## Worked example: a target band gap among crystals that contain lithium

Problem: 15 crystals that contain lithium are candidates for a band gap of 2.033 eV, within 0.200 eV. We calculate them one by one with TASK in GPAW. Before these calculations, the crystal structures were relaxed with r2SCAN. The mean atomic mass of each candidate is already known:

```
candidate      structure  mean atomic mass (u)
LiGaSeS       I2_12_12_1                  46.9
Li2Te       antifluorite                  47.2
LiBiTe2             R-3m                 117.8
LiZnSb            P6_3mc                  64.7
LiCNO                R3m                  12.2
NaLi2LaSb2         P-3m1                  69.9
LiAlSe2              R3m                  48.0
LiCdSb            P6_3mc                  80.4
NaLi2LaP2          P-3m1                  39.6
LiBeSb            P6_3mc                  45.9
Li2Ga2SeS3            C2                  41.1
LiCl           rock salt                  21.2
Li3P            P6_3/mmc                  12.9
LiGaS2             I-42d                  35.2
LiTaO3              R-3c                  47.2
```

Earlier results for crystals that contain lithium show mean atomic mass and band gap mostly moving in opposite directions: a higher mean atomic mass, a smaller band gap. The next candidate is chosen accordingly.

Calculating LiCl first yields a band gap of 9.453 eV. The result is above the target, so we move to a higher mean atomic mass and take LiBiTe2, at 117.8 u. Result: 1.938 eV. The search ends here: this crystal is the one sought, after two runs.